In this search, the setting that changes is the biaxial strain in the (11-20) plane, and the goal is a volume per atom of 13.72 Å³ for NiPt (P3m1), within 0.03 Å³. All runs use PBE in VASP 6.6.1. It helps to keep in mind that the calculations cover just -1.6, -0.8, 0, +0.8 and +1.6 %, and nothing beyond these settings.

The search opens at -1.6 %, with a result of 13.36 Å³. It is known that stretching a crystal usually gives it more volume. Because the result obtained so far is too low, the next run uses -0.8 %, and it yields 13.47 Å³.

A linear estimate from the last two runs puts the target near +1.02 %. The nearest setting we can use is +0.8 %, and it yields 13.73 Å³. With this, the target of 13.72 Å³ is met within the tolerance, and no further runs are needed.